# A crystal with a set density among crystals of space group Amm2 that contain oxygen

9 crystals of space group Amm2 that contain oxygen are candidates. Target density: 8.36 g/cm³, within 0.10 g/cm³. Each is calculated in turn with PBE in CP2K. Mean atomic mass is known for all candidates and listed here:

\begin{tabular}{lr}
\hline
candidate & mean atomic mass (u) \\
\hline
KTi2BiO6 & 44.0 \\
KHf2BiO6 & 70.1 \\
WSnO5 & 54.6 \\
SnPbO3 & 74.8 \\
CaTi2PbO6 & 43.9 \\
BaTi2PbO6 & 53.6 \\
SrTi2PbO6 & 48.7 \\
LaNbGe2O6 & 47.3 \\
TiSnO3 & 42.9 \\
\hline
\end{tabular}

For crystals of space group Amm2 that contain oxygen, earlier results link a higher mean atomic mass mostly to a higher density, which guides the next choice.

Run 1 is BaTi2PbO6, with density at 6.64 g/cm³. That is too low, so the next candidate has a higher mean atomic mass: SnPbO3, with 74.8 u. It gives 8.41 g/cm³. That meets the target. The search ends with this crystal after two runs.